**Which of the single layers has the wanted minimum direct gap**

The question is which of 15 single layers has a minimum direct gap of 5.1 eV, within 0.1 eV. I calculate the minimum direct gap with PW91 in VASP 6.6.1, one candidate at a time. The mean nearest-neighbour distance of each candidate is known from earlier calculations and appears in the table below.

<table>
<tr><th>candidate</th><th>mean nearest-neighbour distance (Å)</th></tr>
<tr><td>BiTeI</td><td>3.1455</td></tr>
<tr><td>GaInSe2</td><td>2.5295</td></tr>
<tr><td>GaIn2Bi3S9</td><td>2.5934</td></tr>
<tr><td>HfSe2</td><td>2.6858</td></tr>
<tr><td>AuBr</td><td>2.4891</td></tr>
<tr><td>GaIn2Sb3Te3Se6</td><td>2.7805</td></tr>
<tr><td>GaInS2</td><td>2.3954</td></tr>
<tr><td>Al3GaIn2S9</td><td>2.3660</td></tr>
<tr><td>CdCl2</td><td>2.6743</td></tr>
<tr><td>AuI</td><td>2.6330</td></tr>
<tr><td>GaInTe2</td><td>2.6780</td></tr>
<tr><td>HfO2</td><td>2.1044</td></tr>
<tr><td>CdSn3O4</td><td>2.2321</td></tr>
<tr><td>GeSn3O4</td><td>2.1636</td></tr>
<tr><td>MoTe2</td><td>2.7383</td></tr>
</table>

For single layers, earlier results show the minimum direct gap mostly falling as the mean nearest-neighbour distance rises. I use this to pick the next candidate.

I start with GaInS2, which gives 2.0 eV. Too low, so I move to a smaller mean nearest-neighbour distance. HfO2 has 2.1044 Å and comes out at 5.1 eV. That is within the tolerance, so this is the crystal the search was for.